Adjusting the volume per atom of AlN (wurtzite) by share of N replaced by Sb

The question for AlN (wurtzite) is at which share of N replaced by Sb its volume per atom reaches 10.89 Å³, within 0.90 Å³. We answer it with PBEsol calculations in the unnamed code. It is worth keeping in mind that the runs are limited to a fixed set of settings, namely 0, 25, 75 and 100 %.

At 25 %, the starting point, the result is 14.80 Å³.

We are above the target, and with only one run the way forward is not clear. At 0 % the value is 10.46 Å³. The result therefore meets the target of 10.89 Å³ within the tolerance, and we end the search.